**Strain along [010] under uniaxial stress as a means to set the transverse strain of Co3NiCu2 (Cm)**

The aim here is to find the strain along [010] under uniaxial stress that gives Co3NiCu2 (Cm) a transverse strain of 0.6 %, within 0.1 %. All runs use EAM, in LAMMPS. The available runs are limited to -2, -1, +1 and +2 %.

A first run is made at +1 %. The result is -0.3 %. So far the value is too low. It is known that a crystal that is stretched in one direction usually shrinks across it. The search therefore moves to -2 %, which gives 0.6 %. This is within the tolerance. The search ends here.